## Strain along [010] under uniaxial stress as a control parameter for the density of Ni8SiGe3 (Pmm2)

For Ni8SiGe3 (Pmm2), the strain along [010] under uniaxial stress required to bring the density to 8.80 g/cm³, within 0.01 g/cm³, was established by a series of r2SCAN calculations with VASP. No runs are possible at settings other than -1.5, -0.75, 0, +0.75 and +1.5 %.

A value of 8.68 g/cm³ resulted from the initial run at +1.5 %. The value obtained so far was too low. Since stretching a crystal usually lowers its density, the search moved to 0 %, which gave 8.76 g/cm³.

From a straight line through the two most recent points, the target is expected at about −0.75 %. The run at −0.75 %, the nearest available setting, yielded 8.80 g/cm³. With this value, the target is reproduced within the tolerance, and the search was terminated.